Solution: tuning the mean nearest-neighbour distance of HfNbTe2SeS (single layer) through the strain along the line at right angles to a shortest lattice vector under uniaxial stress

I search for the strain along the line at right angles to a shortest lattice vector under uniaxial stress at which the mean nearest-neighbour distance of HfNbTe2SeS (single layer) comes to 2.6552 Å, accepting a deviation of 0.0010 Å. Each run is a MACE-MPA-0 calculation in MACE. I can only carry out calculations at 0, +1.2, +2.4 and +4.8 % and at no other setting.

Starting at +2.4 %, I get 2.6597 Å. So far the value is too high. From physics, stretching a crystal usually moves its atoms apart. I therefore continue with +1.2 %, and the result is 2.6548 Å.

This is within the tolerance, so the search ends here after two runs. If I interpolate between the runs, the value 2.6552 Å falls at about +1.30 %.